### Matching a target mean nearest-neighbour distance in Al2Ga2As3P (Cm) by varying the strain along [100] under uniaxial stress

This search looks for the strain along [100] under uniaxial stress that brings the mean nearest-neighbour distance of Al2Ga2As3P (Cm) to 2.403 Å, with a tolerance of 0.001 Å, using PBEsol calculations run in Quantum ESPRESSO. The calculations are restricted to the following settings: -2, -1, 0, +1 and +2 %.

At 0 %, the starting point, the result is 2.409 Å. Because stretching a crystal usually moves its atoms apart, a result that is too high tells us which side of the range to try next. We therefore choose −1 % and obtain 2.403 Å. This is within the tolerance, and the search ends with two runs in total.